## Selecting from crystals of four elements by maximum zone-centre phonon frequency without LO shift

Candidates from 9 crystals of four elements are calculated one by one with MACE-MPA-0 in MACE 0.3.16 until one has a maximum zone-centre phonon frequency without LO shift of 1025.4 cm⁻¹ within 20.0 cm⁻¹.

The table lists the volume per atom of each candidate from previous calculations.

```
candidate           volume per atom (Å³)
RbKTa2O6 (Amm2)                    13.40
SnBi2Te2S2 (I-4m2)                 30.56
YTaSi2O8 (I-4m2)                   11.42
LuYInNi2 (Amm2)                    20.13
GaInTeSe (Fmmm)                    29.57
AlGaPN (R3m)                       15.89
NaLaHf2Se6 (Amm2)                  28.26
AlRuBi2O6 (R-3)                    12.06
RbLaIrO4 (I4mm)                    14.67
```

For crystals of four elements, earlier results indicate that the maximum zone-centre phonon frequency without LO shift is mostly lower where the volume per atom is larger. This guides the choice.

The first candidate, NaLaHf2Se6, gives 239.0 cm⁻¹.

A smaller volume per atom should raise the result, so YTaSi2O8 (11.42 Å³) is calculated next, giving 1014.3 cm⁻¹.

The search therefore ends here, with this crystal as the one sought.